Searching among crystals that contain zinc for a given effective hole mass

Among 9 crystals that contain zinc, we look for one whose effective hole mass comes to 1.49 mₑ, allowing 0.06 mₑ. The effective hole mass is obtained with PBE in VASP 6.6.1, candidate by candidate.

For every candidate the minimum direct gap is already known from earlier calculations. The table below collects these values.

```
candidate,structure,minimum direct gap (eV)
Mg2Zn5CdS8,R3m,1.7
Zn4HgTeSe4,Imm2,0.4
Mg3ZnTe3Se,R3m,1.7
Zn4HgTe5,Imm2,0.5
MgZn2GeO4,P3m1,1.4
Zn3HgTe2SeS,Cm,0.3
Mg3ZnO4,Pmmm,3.3
Sr2ZnS3,Pnma,2.4
Mg2Zn2TeSe3,Fmm2,1.5
```

Among crystals that contain zinc, a larger minimum direct gap has mostly gone together with a larger effective hole mass in earlier results, and the search makes use of this.

The search starts with Sr2ZnS3. Its effective hole mass is 0.63 mₑ.

This is too low, so a crystal with a larger minimum direct gap comes next: Mg3ZnO4, with 3.3 eV. It gives 1.53 mₑ.

Here the target of 1.49 mₑ is met, and the crystal in question has been found after two runs.